## TiTaNb2N4 (P3m1): the biaxial strain in the (0001) plane required for a prescribed in-plane stress

The aim was to find the biaxial strain in the (0001) plane that brings the in-plane stress of TiTaNb2N4 (P3m1) to −11.044 GPa, within a tolerance of 2.000 GPa, on the basis of r2SCAN calculations carried out in the unnamed plane-wave code. Runs can be carried out only at -3, -1.5, +1.5 and +3 %, with no intermediate settings.

We began at −3 %, which yields −25.350 GPa. With the current value too low, the choice of the next setting follows from the fact that more stretching needs more tensile stress. Accordingly, −1.5 % is calculated next and yields −11.944 GPa. The value is within the tolerance, which ends the search.